Here the search runs over 13 crystals of space group R3m, seeking a maximum zone-centre phonon frequency without LO shift of 334.66 cm⁻¹ within 20.00 cm⁻¹. We compute one candidate at a time, with MACE-MPA-0 in MACE. We already have the bulk modulus for each candidate from previous calculations:

| candidate | bulk modulus (GPa) |
|---|---|
| GaBAsP | 89.4 |
| Ga2In3As2P3 | 61.6 |
| Li4ZnAg2Si | 49.2 |
| TaCo3CuW | 229.9 |
| Cd2Pb3SeS4 | 53.3 |
| NbVBC | 280.2 |
| AgInTe2 | 34.3 |
| Zn4Al7Ga | 60.1 |
| Zn4CdO5 | 115.5 |
| NbSi6C7 | 203.7 |
| RbLiTa2O6 | 135.0 |
| Mg4HgSe2S3 | 49.6 |
| Li4InAg2Bi | 35.4 |

We choose with a rule drawn from earlier results for crystals of space group R3m: a higher bulk modulus mostly means a higher maximum zone-centre phonon frequency without LO shift. We start with TaCo3CuW, whose maximum zone-centre phonon frequency without LO shift comes out as 368.40 cm⁻¹. Too high. The next candidate, NbSi6C7, has a lower bulk modulus (203.7 GPa) and gives 854.30 cm⁻¹. Here the rule of thumb fails, since NbSi6C7 moves the result away from the target. We bear in mind that the bulk modulus is not all that counts and continue. To bring the value down, we pick AgInTe2, whose bulk modulus of 34.3 GPa is lower. This yields 172.51 cm⁻¹. From a straight line through the last two results, the target should lie at a bulk modulus of about 74.6 GPa. Among the remaining crystals, Ga2In3As2P3 is closest with 61.6 GPa. Its result is 334.62 cm⁻¹. That matches 334.66 cm⁻¹ within the tolerance, so this crystal is the one sought, found after four runs.